## Finding the pressure at which HfSnO4 (P4/mmm) reaches a target lattice parameter c

The exercise asked at which pressure the lattice parameter c of HfSnO4 (P4/mmm) reached 5.032 Å, within 0.004 Å. Calculations with r2SCAN in VASP were used to answer it. Only 0, 4, 8 and 12 GPa were open to calculation, so the answer had to be chosen from among these values.

At 0 GPa, the first calculation gave 5.060 Å.

At this stage the value was too high. It is known that pressure usually shortens the lattice parameters. The search therefore continued with 8 GPa, and the result was 5.011 Å.

The linear estimate from the last two runs was about 4.6 GPa. The closest setting available was 4 GPa, and it gave 5.034 Å.

The result was close enough to 5.032 Å, within the tolerance, and the search stopped here.